Among 9 crystals that contain tellurium, we look for a transverse speed of sound of 1.611 km/s. A deviation of up to 0.030 km/s is accepted. Candidates are calculated one by one with SevenNet-l3i5+D3(BJ), using SevenNet.

From earlier calculations, the volume per atom of each candidate is known:

| candidate | structure | volume per atom (Å³) |
|---|---|---|
| Cd3HgTe2Se2 | P3m1 | 31.83 |
| AlInCu2Te4 | I-4 | 28.27 |
| Sc2Te3 | R-3m | 28.15 |
| Sb4Te3Se3 | C2/m | 28.75 |
| Sb2Te3 | R-3m | 31.40 |
| CdHgTeSe | R3m | 32.02 |
| Zn5TeSe2S2 | I-4m2 | 22.43 |
| Mg8TeSeS6 | Cm | 23.83 |
| MgHgTeSe | R3m | 31.03 |

Earlier results for crystals that contain tellurium show that a larger volume per atom mostly goes with a lower transverse speed of sound. This guides the choice.

We calculate Mg8TeSeS6 first. It gives 2.493 km/s. Since the result is too high, we choose a crystal with a larger volume per atom. This is Sb2Te3, at 31.40 Å³. Its result is 1.597 km/s. This crystal meets the target of 1.611 km/s. The search ends after two runs.